Here is how I found the number of layers at which ZrSe2 (CdI2 type) has a minimum direct gap of 1.881 eV, to within 0.004 eV. All runs were done with HSE06 in VASP. The geometries come from an earlier relaxation with PBE+D3(BJ), not from these calculations. Runs are possible only at 1, 2, 3 and 4 layers, so that is the set of settings to choose from.

I started at 2 layers and got 1.827 eV. This was below the target, but with only one run I could not tell which direction to take, so I tried 4 layers next and got 1.792 eV. This was in the wrong direction, so I switched to 1 layer, on the other side, and got 1.879 eV. Since this lies within the tolerance, the search was complete after three runs.